In this example we search 10 crystals that contain selenium for an effective hole mass of 0.582 mₑ, allowing 0.030 mₑ, and we calculate the effective hole mass of one candidate at a time with AM05 in VASP 6.6.1. Before these calculations were made, the crystal structures had been relaxed with a different method, PBE. Before starting, we list the band gap of each candidate, which is known from earlier calculations.

```
candidate    structure  band gap (eV)
Na3SbSe2S2        Fmm2          1.364
Zn6SeS5           P3m1          1.482
GaAgSeS             Pc          0.422
Mg6SeS5           P3m1          2.699
Hf4SeS7            R3m          0.502
Pb3SeS2           Imm2          0.457
Li2GeSeS2           Cc          1.933
LiYTeSe           P3m1          0.992
Ge5SnTe4Se2         Cm          0.415
Li2GeSe3            Cc          1.583
```

For crystals that contain selenium, earlier results suggest that the band gap and the effective hole mass tend to rise together: a larger band gap mostly comes with a larger effective hole mass. This helps us choose among the candidates.

1. For the first candidate, LiYTeSe, the effective hole mass comes to 0.359 mₑ.
2. To raise the result, a candidate with a larger band gap is selected: Zn6SeS5 (1.482 eV), giving 0.416 mₑ.
3. Since the value is too low, the search turns to a larger band gap, choosing Li2GeSeS2 (1.933 eV). It gives 1.383 mₑ.
4. By a linear estimate from the last two results, the target should lie at a band gap of about 1.559 eV. The candidate left that comes nearest is Li2GeSe3, with 1.583 eV, and its result is 0.577 mₑ.

With this result inside the tolerance, we have found the crystal we were looking for.